### Choosing the biaxial strain in its plane that gives Bi2S3 (single layer) a target mean nearest-neighbour distance

The biaxial strain in its plane is varied until the mean nearest-neighbour distance of Bi2S3 (single layer) lies within 0.001 Å of 2.794 Å. The mean nearest-neighbour distance is obtained with PBEsol in VASP 6.6.1. Only the settings 0, +1.2, +2.4 and +3.6 % are available for calculation.

The first run, at 0 %, gives 2.765 Å. The last result was too low. The relevant physical fact is that stretching a crystal usually moves its atoms apart. Accordingly, +1.2 % was chosen next. This run gave 2.775 Å.

A linear estimate from the last two runs places the target near +3.5 %. The run at +3.6 %, the nearest available setting, gives 2.794 Å. The deviation from 2.794 Å is within the tolerance. In total, the search took three runs.

All runs described above are collected in the following table in chronological order.

| strain (%) | mean nearest-neighbour distance (Å) |
|---|---|
| 0 | 2.765 |
| 1.2 | 2.775 |
| 3.6 | 2.794 |